Screening crystals that contain sulfur for a chosen band gap

The task is to find which of 12 crystals that contain sulfur has a band gap of 0.628 eV, within 0.080 eV. The band gap is calculated for one candidate at a time, with LDA in Quantum ESPRESSO. These calculations start from structures relaxed with PBEsol.

For every candidate, the mean atomic mass is already known. It is given in the table below.

\begin{tabular}{lrr}
\hline
candidate & structure & mean atomic mass (u) \\
\hline
Na2CdSiS4 & I-42m & 39.3 \\
Ba3SeS2 & P-6m2 & 92.5 \\
Cd2SeS & P3m1 & 84.0 \\
CdS & zinc blende & 72.2 \\
CdZnS2 & R3m & 60.5 \\
Hg4Se3S & Pm & 133.9 \\
TaVS5 & I4mm & 56.0 \\
Be4CdS5 & R3m & 30.9 \\
Mg2CrSO8 & Amm2 & 21.7 \\
SnPbTeS & R3m & 121.4 \\
K2CdSiS4 & I-42m & 43.4 \\
GaInCu2S4 & I-4 & 55.0 \\
\hline
\end{tabular}

Within crystals that contain sulfur, the band gap is mostly smaller where the mean atomic mass is higher. This rule from earlier results directs the search.

The search starts with Hg4Se3S. The result is 0.000 eV. The result is too low. So the search turns to a lower mean atomic mass. The choice is SnPbTeS, at 121.4 u. Its result is 0.146 eV. By a straight line through the last two points, the target lies near a mean atomic mass of 80.1 u. Of the candidates left, Cd2SeS is closest, with 84.0 u. It yields 0.484 eV. A straight line through the last two results puts the target at a mean atomic mass of about 68.1 u. Among the remaining candidates, CdS comes nearest, at 72.2 u. It gives 0.831 eV. The search ends without a match. The results so far place the wanted mean atomic mass between 72.2 u and 84.0 u. None of the untried candidates has a mean atomic mass in that range. The closest result is that of Cd2SeS, at 0.484 eV. The search used four runs in total.